## Screening films that contain aluminium by band gap

One at a time, 9 films that contain aluminium are calculated with PBEsol in GPAW 26.7.0 until one has a band gap of 1.54 eV, within 0.10 eV.

Each candidate has a known mean nearest-neighbour distance from earlier calculations. They are as follows.

| candidate | crystal structure | film | mean nearest-neighbour distance (Å) |
|---|---|---|---|
| AlAg(11-20) | R-3m | 10.2 Å | 2.721 |
| Al4Cu(001) | I4/m | 7.9 Å | 2.613 |
| AlN(10-10) | wurtzite | 5.4 Å | 1.801 |
| MgAl2Cu(001) | Cmcm | 3.5 Å | 2.521 |
| Li2AlCuAs2(11-20) | R3m | 4.1 Å | 2.432 |
| AlAgTe2(11-20) | P3m1 | 6.6 Å | 2.606 |
| AlPO4(001) | P2_1 | 4.5 Å | 1.578 |
| AlAs(10-10) | wurtzite | 6.9 Å | 2.411 |
| AlGa2SbAs2(100) | Imm2 | 6.2 Å | 2.501 |

In earlier results for films that contain aluminium, the band gap was mostly smaller where the mean nearest-neighbour distance was larger. This rule, limited to films that contain aluminium, informs the selection.

1. The first candidate is MgAl2Cu(001), with a band gap of 0.00 eV.
2. Since the value is too low, AlAs(10-10) is chosen for its smaller mean nearest-neighbour distance of 2.411 Å. Its result is 1.52 eV.

That result meets the target of 1.54 eV, and the search stops after two runs.